## Selecting a crystal from crystals of space group P-4m2 by its volume per atom

Among 12 crystals of space group P-4m2, a crystal with a volume per atom of 31.68 Å³ is sought, with a tolerance of 0.70 Å³. Each candidate is calculated in turn, using WC in SIESTA 5.4.2. The mean atomic mass of each candidate is already known and listed below.

| candidate | mean atomic mass (u) |
|---|---|
| Zn2SeS | 60.4 |
| HgCdSe2 | 117.7 |
| MgZnSe2 | 61.9 |
| MgCdSe2 | 73.7 |
| In2AsP | 83.9 |
| LuTaO4 | 70.0 |
| NiPdPt2Si2 | 101.9 |
| Hg2SeS | 128.1 |
| In2BiAs | 128.4 |
| In2SbAs | 106.6 |
| Cd2SeS | 84.0 |
| CdHg3Te4 | 153.1 |

Earlier results for crystals of space group P-4m2 point to a relation between mean atomic mass and volume per atom. A higher mean atomic mass mostly comes with a larger volume per atom. The search is guided by this relation.

The first candidate is In2AsP. Its volume per atom comes out as 27.27 Å³. Being below the target, this calls for a candidate with a higher mean atomic mass. NiPdPt2Si2, at 101.9 u, gives 14.66 Å³. The result for NiPdPt2Si2 moved away from the target, against the rule of thumb. The mean atomic mass is therefore not all that counts. A result that is too low calls for a higher mean atomic mass. The candidate CdHg3Te4 has 153.1 u. It yields 34.79 Å³. The result is above the target. The next candidate, In2BiAs, has a lower mean atomic mass of 128.4 u and gives 33.40 Å³. Line through the last two results: mean atomic mass ≈ 97.8 u. Nearest candidate left is In2SbAs at 106.6 u. It gives 31.89 Å³. The target was 31.68 Å³, and this result lies within the tolerance. This crystal is therefore the one that was sought.